Among 9 films with (001) faces, one is sought whose surface energy equals 0.4 J/m² to within 0.1 J/m². Calculations with r2SCAN+D4 in the unnamed plane-wave code are made for a single candidate at a time. The mean nearest-neighbour distance of each candidate is known from earlier calculations and is listed below.

```
candidate        crystal structure    film  mean nearest-neighbour distance (Å)
Al(001)                        fcc  10.0 Å                                2.812
LaSb(001)                rock salt  16.4 Å                                3.237
Sr3SiO(001)                   Pnma  14.1 Å                                2.641
In(001)                        fcc   9.2 Å                                3.307
Al2Ga2SiO8(001)               C2/m  22.4 Å                                1.771
ZnSb2(001)                    Pa-3   6.6 Å                                2.739
SrSi2(001)                  P4_332   4.9 Å                                2.608
Sr2NF(001)                   Fd-3m   5.3 Å                                2.482
Th2CeO6(001)                  Immm  17.5 Å                                2.336
```

Earlier results for films with (001) faces show that those with a larger mean nearest-neighbour distance mostly have a lower surface energy, and this guides the choice of candidates.

1. The first candidate is Al2Ga2SiO8(001), whose surface energy comes out at 1.9 J/m².
2. The result lies above the target. The next choice, LaSb(001), has a larger mean nearest-neighbour distance of 3.237 Å and gives 0.6 J/m².
3. With the value above the target, a candidate with a larger mean nearest-neighbour distance is needed, and In(001) (3.307 Å) gives 0.5 J/m².

With this the search is complete after three runs: this is the crystal required.